Tuning the band gap of GaInAsP (P3m1) by biaxial strain in the (0001) plane

We seek the biaxial strain in the (0001) plane at which GaInAsP (P3m1) has a band gap of 0.332 eV, to within 0.004 eV. The band gap is calculated with r2SCAN using VASP. Consider only -2.4, -1.6, -0.8 and 0 %, since runs at any other setting are not possible here.

The run at 0 % returns 0.267 eV.
At the outermost setting the value is too low. The remaining candidates all lie on one side, and the next is -0.8 %. This run gives 0.303 eV.
The line through the two most recent results meets the target at roughly -1.44 %. Rounded to an available setting, this is -1.6 %, giving 0.333 eV.
This meets the target of 0.332 eV within the tolerance. The search ends after three runs.

All runs are tabulated below in the order performed.

```
strain (%)  band gap (eV)
0                   0.267
-0.8                0.303
-1.6                0.333
```